The goal is to find which of 11 crystals of space group P-43m has a mean nearest-neighbour distance of 2.2680 Å, within 0.0300 Å. The mean nearest-neighbour distance is calculated with LDA in Quantum ESPRESSO 7.5, one candidate at a time.

For all candidates, the mean atomic mass is already available. The following table lists it.

```
candidate,mean atomic mass (u)
Si7Ge,33.7
Al4SbAs3,56.8
ScGa3N4,38.8
ScAl3N4,22.7
Ga4Sb3P,84.4
Ga4AsP3,55.8
Mg3CdSe4,62.7
Y4MgP4O,52.0
Cd3HgTe4,131.0
Ba4GeBr4,104.6
ScB3N4,16.7
```

Earlier results for crystals of space group P-43m show a trend. Those with a higher mean atomic mass mostly have a larger mean nearest-neighbour distance. We use this to guide the choice.

The first crystal to be calculated is ScAl3N4. It gives 1.9141 Å. Since the value is too low, the search moves to a higher mean atomic mass. The next candidate is Ga4AsP3, with 55.8 u. It gives 2.3501 Å. A linear estimate from the last two results gives a mean atomic mass of about 49.6 u. The closest remaining candidate is Y4MgP4O, at 52.0 u. Its result is 2.2765 Å. The result lies within the tolerance. This crystal is the answer, found after three runs.